Aim: find the share of Se replaced by S at which HfSe2 (single layer) has a band gap of 0.9 eV (tolerance 0.1 eV). Method: PBEsol, run in VASP. Calculations are limited to the settings 0, 25, 62.5, 87.5 and 100 %.

Starting at 62.5 % gives 0.6 eV. Result below target, direction not yet known. A further run at 0 % gives 0.4 eV.

Reversed direction after a step the wrong way. The run at 87.5 % gives 0.9 eV. This is close enough to 0.9 eV, so the search ends here, after three runs.

Each of the runs above appears in the following table, in chronological order.

| share replaced (%) | band gap (eV) |
|---|---|
| 62.5 | 0.6 |
| 0 | 0.4 |
| 87.5 | 0.9 |